Problem: among 12 crystals that contain sulfur, find one with a band gap within 0.040 eV of 0.484 eV. Method: PBE+D3(BJ), in GPAW 26.7.0, calculating one candidate after another.

Before the search, we gather the volume per atom of each candidate from earlier calculations into a table.

| candidate | volume per atom (Å³) |
|---|---|
| Pt5Te4Se5S (P3m1) | 21.0 |
| W2Mo2Se7S (Pm) | 19.4 |
| ReSnS4 (P-6m2) | 19.6 |
| HfS2 (Pa-3) | 20.3 |
| PtSeS (P-6m2) | 18.7 |
| GaInCu2S4 (I-4) | 19.9 |
| TiReS4 (P-6m2) | 17.6 |
| ZrSn2Se5S (P3m1) | 24.7 |
| HfTiSe2S2 (Pm) | 21.1 |
| ZnHgS2 (P3m1) | 22.5 |
| Cu2WSe2S2 (P2) | 22.2 |
| Bi4Se3SI4 (Pm) | 31.4 |

Among crystals that contain sulfur, a larger volume per atom mostly goes with a larger band gap, according to earlier results. This helps us choose the next candidate.

For the first candidate, Cu2WSe2S2, we obtain a band gap of 0.994 eV. Too high. We therefore choose PtSeS, whose volume per atom is smaller (18.7 Å³), and find 0.000 eV. A straight line through the last two results puts the target at a volume per atom of about 20.4 Å³. Of the remaining crystals, HfS2 comes nearest (20.3 Å³), and it gives 0.459 eV. We have found the crystal we were looking for, which ends the search.